### The formation energy of crystals that contain calcium: a targeted search

The question addressed here is which of 15 crystals that contain calcium has a formation energy of -0.8448 eV/atom, within 0.1000 eV/atom. The formation energy is calculated with MACE-MPA-0 in MACE, one candidate at a time. For each candidate, the volume per atom has been obtained in earlier calculations. These values are as follows.

```
candidate,structure,volume per atom (Å³)
CaCdAsBr,P-6m2,31.167
SrCaBr2Cl2,R3m,29.929
SrCaPb2Se6,I-42m,32.050
CaZrRh6Si4,P6/mmm,16.035
Ca3Al2Si2,Immm,24.352
CaNi2Si2,I4/mmm,15.496
Sr7CaTi8O24,Pm-3m,12.201
SrCaPb2O6,P4/mmm,15.492
Ca2In2O5,Ima2,14.710
CaHf2PbO6,Pmm2,14.334
CaHfAl2O6,P4/mmm,9.979
SrCaSn2O6,Pmm2,13.832
SrCaPI,Pmm2,43.135
CaAu2O4,I4_1/a,13.581
Ca3MgCdO5,Imm2,13.128
```

Earlier results for crystals that contain calcium show that those with a larger volume per atom mostly have a higher formation energy. This guides the choice of candidates.

The first crystal calculated is SrCaPb2O6, with the result -1.6918 eV/atom.

Since the value is too low, a candidate with a larger volume per atom follows, namely Ca3Al2Si2 with 24.352 Å³. The calculation gives -0.4387 eV/atom.

The result lies above the target. Moving to a smaller volume per atom, the next candidate is CaZrRh6Si4, at 16.035 Å³, and it gives -0.8621 eV/atom.

This crystal is therefore the one sought, and the search ends.